# Finding the biaxial strain in the plane normal to [001] that gives Tl2S (antifluorite) a target volume per atom

We determine the biaxial strain in the plane normal to [001] at which Tl2S (antifluorite) has a volume per atom of 30.65 Å³. The tolerance is 0.05 Å³. Calculations use PBEsol as implemented in the unnamed code. Calculations are available only at -0.88, 0, +1.06 and +3.68 %.

We start at 0 %. This gives 30.46 Å³. The current result is too low. It is known that stretching a crystal usually gives it more volume. This points to +3.68 %, which yields 31.31 Å³.

We draw a straight line through the last two results. It reaches the target at about +0.82 %. At +1.06 %, the nearest option, we obtain 30.67 Å³. This is within the tolerance, so no further run is needed.